# Which pressure gives Ba2ZnWO6 (Fm-3m) the lattice parameter a we want

What pressure puts the lattice parameter a of Ba2ZnWO6 (Fm-3m) at 7.959 Å? Within 0.007 Å is good enough. We try settings one by one with PBEsol in VASP 6.6.1. We can't pick any setting we like. We can run at 0, 2, 4 and 8 GPa, and only there.

We start at 0 GPa. That gives 8.089 Å. So far the value is too high. We know that pressure usually shortens the lattice parameters. So the next setting is 4 GPa. It gives 8.019 Å.

A linear estimate from the last two runs says about 7.4 GPa. Closest available is 8 GPa. It gives 7.957 Å. That is close enough to 7.959 Å. The search is done after three runs.